Using PBEsol in CP2K, we look for the strain along [001] under uniaxial stress that gives NbP (I4_1md) a uniaxial stress of -4.21 GPa, within 0.40 GPa. For this question the available settings are -2, -1, +1 and +2 %, and the answer must be drawn from among them.

We begin at -1 % and obtain -2.40 GPa.

It helps here to recall that more stretching needs more tensile stress. The value obtained so far is too high, so the next run uses -2 %, on the side this indicates, and yields -4.43 GPa.

The target of -4.21 GPa is thus met within the tolerance, and the search ends.

Between the runs, interpolation puts the point where the value is exactly -4.21 GPa at about -1.89 %.